Which of the 11 crystals that contain arsenic reaches a maximum zone-centre phonon frequency without LO shift of 220 cm⁻¹, within 10 cm⁻¹, follows from calculations with HSE06 in the unnamed code, run for one candidate at a time. For every candidate, the mean atomic mass is already known and appears in the table.

| candidate | structure | mean atomic mass (u) |
|---|---|---|
| Al2CuAsSe2 | I-4m2 | 58 |
| As2SeO2 | I4/mmm | 52 |
| ZnCdSi2As4 | I-4 | 67 |
| ZnBiAsSe | R3m | 107 |
| CdSnAsP | R3m | 84 |
| ZnTlAsSe | R3m | 106 |
| Ga3AsN2 | Cmc2_1 | 52 |
| Ti3AsO2 | P-3m1 | 42 |
| MgSn2As2 | R-3m | 82 |
| SiPbAs2 | I-42d | 96 |
| ZnSnAs2 | I-42d | 83 |

For crystals that contain arsenic, earlier results link a higher mean atomic mass to a lower maximum zone-centre phonon frequency without LO shift in most cases. The choice of the next candidate follows this trend.

The first result, for Ga3AsN2, is 618 cm⁻¹. The value is too high, so ZnTlAsSe, with a higher mean atomic mass of 106 u, comes next and gives 218 cm⁻¹. ZnTlAsSe meets the target with 218 cm⁻¹, after two runs.